# Finding the strain along [1-100] under uniaxial stress that gives ScInN2 (R-3m) a set mean nearest-neighbour distance

The mean nearest-neighbour distance of ScInN2 (R-3m) depends on the strain along [1-100] under uniaxial stress. We look for the setting that gives 2.262 Å, within 0.001 Å. Each run uses PET-MAD-S 1.6 in UPET. The runs exist for 0, +1.5, +3 and +4.5 %, and for no other settings.

At 0 % the calculation gives 2.269 Å. The first run used a setting at one end of the range and gave a value that is too high. Only settings on one side remain. The next run therefore uses +3 %, which gives 2.262 Å. This is close enough. We end the search here.